Problem: at which share of Al replaced by In does the Debye temperature of MgAl (R-3m) reach 363.1 K, to within 10.0 K? We answer this with PET-MAD-S 1.6 calculations in UPET. Keep in mind that calculations are available only at 0, 25, 50, 75 and 100 %, so the answer has to be one of these settings.

The first run, at 50 %, gives 310.4 K.

Too low. To learn which direction helps, we make a second run at 0 % and obtain 458.3 K.

Fitting a straight line to the last two results suggests 32 %. Rounding to the nearest available setting, we run 25 % and get 369.1 K.

This meets the target of 363.1 K within the tolerance, so no further runs are needed.